## Target longitudinal speed of sound among crystals that contain titanium

Sought is a crystal among 9 crystals that contain titanium whose longitudinal speed of sound is 6.48 km/s (within 0.08 km/s). Candidates are calculated one after the other with HSE06, using the unnamed plane-wave code. For reference, mean nearest-neighbour distance is listed below for all candidates, taken from calculations made earlier.

| candidate | mean nearest-neighbour distance (Å) |
|---|---|
| Ti4Ni3PtGe4 (P-43m) | 2.4503 |
| Ti7NbC4 (R3m) | 2.0876 |
| TiAl5Cu (P4/mmm) | 2.5660 |
| Ca2Ti2O5 (P4/mmm) | 2.0863 |
| TiTaW2 (Heusler) | 2.7672 |
| TiAl10W (P312) | 2.7607 |
| TiGeN2O (Cc) | 1.7948 |
| Ti3Co4Pt (R-3m) | 2.3925 |
| TiPtGe (half-Heusler) | 2.5676 |

Earlier results for crystals that contain titanium show that those with a larger mean nearest-neighbour distance mostly have a lower longitudinal speed of sound. This was used to guide the choice of candidates.

A first calculation for Ca2Ti2O5 yields 8.02 km/s. Since the value is too high, a larger mean nearest-neighbour distance is looked for. TiPtGe (2.5676 Å) is chosen and gives 5.19 km/s. The linear estimate from the last two results is a mean nearest-neighbour distance of about 2.3482 Å. The remaining candidate nearest to that is Ti3Co4Pt, at 2.3925 Å, and it gave 5.88 km/s. The result is below the target. Ti7NbC4, whose mean nearest-neighbour distance is smaller (2.0876 Å), is calculated next, and 7.20 km/s is obtained. Search outcome: no match. According to the guiding rule and the values computed so far, the wanted crystal should have a mean nearest-neighbour distance in the range 2.0876 Å to 2.3925 Å. No candidate left untested falls within this range. The closest value, 5.88 km/s, was given by Ti3Co4Pt.